# Search over strain along [0001] under uniaxial stress for the target Fermi velocity of CdSnSb2 (P3m1)

For CdSnSb2 (P3m1), the strain along [0001] under uniaxial stress is varied until the Fermi velocity equals 3.69 ×10⁵ m/s within 0.01 ×10⁵ m/s. Each run is a PBEsol calculation in VASP 6.6.1. Calculations can be carried out for 0, +1, +2 and +3 % only, and at no other setting.

Run 1 at 0 %: 3.52 ×10⁵ m/s. The extreme setting used first gave a value below the target, so the search continues on one side only, with +2 %. The result is 3.69 ×10⁵ m/s. The result meets the target of 3.69 ×10⁵ m/s within tolerance. The search ends after two runs.